Finding the share of Pb replaced by Ge that gives CdRh2Pb3 (Fmm2) the wanted density

We want to find the share of Pb replaced by Ge at which CdRh2Pb3 (Fmm2) has a density of 8.6 g/cm³, give or take 0.2 g/cm³. To find it, we run PBE in VASP. Runs exist for 0, 33.3, 66.7 and 100 %. Those are the only settings we can pick from.

Starting at 0 %, the result is 11.8 g/cm³. So the opening run was at the edge of the range, and it gave too high a value. There is no room to go further out, which means every remaining candidate is on one side. We take 66.7 % next and get 9.9 g/cm³. We're closer but still short of the target, so we go on to 100 %. That gives 8.7 g/cm³. This result is within the tolerance, which ends the search.

Here are all the runs described above, in the order they were made.

| share replaced (%) | density (g/cm³) |
|---|---|
| 0 | 11.8 |
| 66.7 | 9.9 |
| 100 | 8.7 |